The search covers 13 crystals that contain phosphorus and looks for a band gap of 0.82 eV, allowing 0.05 eV. Candidates are calculated singly with PBEsol, using GPAW 26.7.0. Structural relaxation was carried out earlier with r2SCAN, and the relaxed structures served as input for these calculations.

The following table lists the known mean atomic mass of each candidate.

```
candidate     structure  mean atomic mass (u)
Al2Ga4AsP5           P1                 46.89
GaInP2           Pmn2_1                 61.62
AlSiP3             Pnma                 29.60
Nb2AsP               Cm                 72.93
AlGa2InP4          Amm2                 50.64
MgCdSn2P4           I-4                 62.25
In2CdSnP4         I-42m                 73.08
GaP           rock salt                 50.35
Ga3As2P              Cm                 65.00
Al2In4As3P3          Cm                 69.24
Al4GaInAs2P4         C2                 47.18
BeAl2SiP4         I-42m                 26.87
Ga3In5Sb5P3          Pm                 92.81
```

Among crystals that contain phosphorus, earlier results show that those with a higher mean atomic mass mostly have a smaller band gap. This guides the choice of the next candidate.

The search starts with BeAl2SiP4, and the calculation gives 1.25 eV. This is too high, so the next candidate should have a higher mean atomic mass. The choice is Al2Ga4AsP5, whose mean atomic mass is 46.89 u, and it gives 1.49 eV. For Al2Ga4AsP5 the value moved away from the target, which the rule of thumb did not predict. The mean atomic mass therefore does not decide the outcome alone, and the search continues. Since the result lies above the target, a crystal with a higher mean atomic mass is taken next: Al2In4As3P3, at 69.24 u, which gives 0.60 eV. A linear estimate based on the last two results points to a mean atomic mass of about 63.72 u, so Ga3As2P, whose mean atomic mass of 65.00 u is nearest among those left, is calculated next. It gives 0.85 eV. Since the result lies within the tolerance around the target of 0.82 eV, this crystal is the one sought, and the search is complete.